**Tuning the band gap of NaNbO3 (R3c) by biaxial strain in the (0001) plane**

Using Quantum ESPRESSO with PBEsol, runs at several values of the biaxial strain in the (0001) plane are made until the band gap of NaNbO3 (R3c) is within 0.006 eV of 2.676 eV. Runs are available only at the following settings: 0, +0.8, +1.6 and +2.4 %.

A first run at +1.6 % yields 2.640 eV. Since the result lies below the target and one run says nothing about the trend, a second run is made at 0 %. It yields 2.723 eV. The last two runs, joined by a straight line, give an estimate of about +0.91 %. The next run therefore goes to +0.8 %, the nearest available setting, giving 2.679 eV. That is within the tolerance of the target, so the search ends after three runs in total.

Here is the full list of runs, kept in the order in which they were made.

| strain (%) | band gap (eV) |
|---|---|
| 1.6 | 2.640 |
| 0 | 2.723 |
| 0.8 | 2.679 |